Formation energy of crystals of space group Cm that contain nitrogen: screening for a target value

Which of 13 crystals of space group Cm that contain nitrogen has a formation energy of -0.771 eV/atom, within 0.060 eV/atom? The formation energy is calculated with PET-MAD-S 1.6 in UPET, one candidate at a time.

For reference, the volume per atom of each candidate, known from previous calculations, is tabulated here.

```
candidate    volume per atom (Å³)
Al2In4As5N                   23.9
Ga5AsP2N2                    16.6
Sc3GaIn2N6                   14.1
NbV3N5                        9.9
ZrWN                         13.7
B8PN7                         6.5
Y3ScGa2N6                    15.0
Sc6AlInN8                    11.1
Al3Ga3P2N4                   13.5
Y3Sc3AlN7                    12.5
Al4Ga2AsN5                   12.2
ScAl3In4N8                   13.3
AlGa5As3P2N                  19.6
```

Earlier results for crystals of space group Cm that contain nitrogen show that those with a larger volume per atom mostly have a higher formation energy. This trend, which holds for crystals of space group Cm that contain nitrogen, was used to guide the choice. For Ga5AsP2N2, taken first, the formation energy is found to be -0.368 eV/atom. Too high. Next is ScAl3In4N8, whose volume per atom is smaller (13.3 Å³). Result: -0.847 eV/atom. Linear estimate: volume per atom about 13.8 Å³. The closest remaining candidate is ZrWN, at 13.7 Å³. Result: -0.821 eV/atom. The crystal sought is therefore this one. No further candidates were examined.